Using SevenNet-0 in SevenNet 0.13.0, we go through 9 crystals of space group P-31c one at a time, looking for a lattice parameter c of 10.397 Å within 0.100 Å.

For each candidate we already know the mean atomic mass, shown in the table below.

```
candidate  mean atomic mass (u)
SrLiAlF6                  26.17
LiZnAlF6                  23.70
Au5HgSbO6                107.94
CaLiAlF6                  20.89
Sn6O                     104.04
Ag5HgSbO6                 73.67
Ge6O                      64.54
LiMgAlF6                  19.14
Cu5HgSbO6                 56.62
```

We can use a trend from earlier results. For crystals of space group P-31c, the lattice parameter c is mostly larger where the mean atomic mass is higher.

We begin with Ag5HgSbO6, which gives 12.592 Å. The value is too high. Going to a lower mean atomic mass, the next candidate is LiMgAlF6 at 19.14 u, giving 8.858 Å. Below the target, so we choose Cu5HgSbO6, whose mean atomic mass of 56.62 u is higher, and obtain 11.582 Å. Too high, so we move to a lower mean atomic mass and try SrLiAlF6 (26.17 u), which gives 10.357 Å. That matches 10.397 Å within the tolerance, so this crystal is our answer.